The task: find the strain along [001] under uniaxial stress at which HfWO4 (Cmmm) has a volume per atom of 12.161 Å³, within 0.006 Å³. We use PBE in VASP for each run. Keep the available settings in mind. They are -3, -2, -1 and 0 %, and nothing in between.

At −3 %, the first run gives 12.073 Å³. With the value too low, we look to what we know: stretching a crystal usually gives it more volume. This points to −2 %, which gives 12.109 Å³.

A straight line through the last two points meets the target at roughly −0.6 %. So we try −1 % next. The result is 12.144 Å³. Right direction, not far enough. We continue to 0 % and get 12.176 Å³. So no setting hits the target. The target, 12.161 Å³, falls between the results for −1 % and 0 %, two neighbouring settings, but both miss by more than the tolerance. The best we have is 0 %, which gives 12.176 Å³. A straight line between the two results would reach the target near −0.5 %.